**Searching among point defects in crystals that contain zinc for a given maximum gap near the Fermi level**

The task is to find, among 13 point defects in crystals that contain zinc, one whose maximum gap near the Fermi level is 1.12 eV within 0.06 eV. Candidates are calculated one by one with PBE, using the unnamed code.

Each candidate has a change in volume per atom known from earlier calculations. These values appear in the following table.

| candidate | crystal structure | defect | change in volume (%) |
|---|---|---|---|
| MgZn3O4 | Cm | Al-doped, cell of 32 atoms | −0.056 |
| MgZn3Hg2S6 | Cm | Cu-doped, cell of 24 atoms | −1.005 |
| Mg2ZnO3 | P-3m1 | N-doped, cell of 24 atoms | 0.603 |
| Zn2InAgSe4 | Cm | Mg-doped, cell of 32 atoms | −1.149 |
| Mg4Zn3O7 | C2/m | N-doped, cell of 42 atoms | 0.206 |
| Zn2Cd3S5 | Cm | Mg-doped, cell of 30 atoms | −0.807 |
| HfZn2SnO6 | R3 | Ag-doped, cell of 40 atoms | 1.014 |
| MgZnCd4Te6 | Cm | Al-doped, cell of 36 atoms | −0.105 |
| ZnSiO3 | C2/m | N-doped, cell of 30 atoms | 0.364 |
| Mg2ZnCdO4 | Amm2 | Bi-doped, cell of 32 atoms | 1.648 |
| MgZn2CdO4 | Amm2 | 25% Ag | −0.343 |
| Zn3Hg2PbSe6 | Cm | Al-doped, cell of 36 atoms | −0.708 |
| HfZnFe2O6 | R3 | N-doped, cell of 40 atoms | −0.241 |

Within point defects in crystals that contain zinc, earlier results show the maximum gap near the Fermi level mostly rising as the change in volume per atom does, so that a larger change in volume per atom points to a larger maximum gap near the Fermi level. This guides the selection.

The first candidate is N-doped ZnSiO3, whose maximum gap near the Fermi level comes out at 1.57 eV. Being too high, the value points to a smaller change in volume per atom. Accordingly, Al-doped MgZnCd4Te6 (−0.105 %) is calculated next, giving 0.82 eV. Drawing a straight line through the last two points, one expects the target at a change in volume per atom of roughly 0.083 %. The nearest remaining crystal is N-doped Mg4Zn3O7, with 0.206 %, which yields 1.86 eV. The linear estimate from the last two results is a change in volume per atom of about −0.015 %. Closest to this among those left is Al-doped MgZn3O4 at −0.056 %, giving 1.10 eV. This crystal is the one sought, and the search ends after four runs.